We search for the biaxial strain in the (0001) plane that brings the density of AlGaO3 (R3c) to 5.34 g/cm³, within 0.01 g/cm³, using PET-OMat-S calculations in UPET 0.3.1. The available settings are limited to -3, -2, -1 and 0 %.

The first run, at 0 %, gives 5.12 g/cm³.

The result so far is too low. The search continues on the side indicated by the fact that stretching a crystal usually lowers its density, with -1 % giving 5.19 g/cm³.

A straight line through the two latest results meets the target near -3.1 %, so -3 % is run next. It gives 5.34 g/cm³.

This lies within the tolerance, and the search is complete.